The question is at which strain along [001] under uniaxial stress the mean nearest-neighbour distance of Al2In3AsP2N2 (Pm) reaches 2.205 Å, within 0.001 Å. Calculations with r2SCAN in VASP answer it. The only settings that can be computed are 0, +1, +2 and +3 %.

The first setting tried is 0 %. The calculation gives 2.193 Å. At this point the value is too low. The relevant fact is that stretching a crystal usually moves its atoms apart. This points to +2 % as the next setting. The run gives 2.201 Å. A straight line through the two latest runs suggests about +3.0 %. The run is made at +3 %, the closest available setting. It gives 2.205 Å. This value is close enough to 2.205 Å. The search ends after three runs.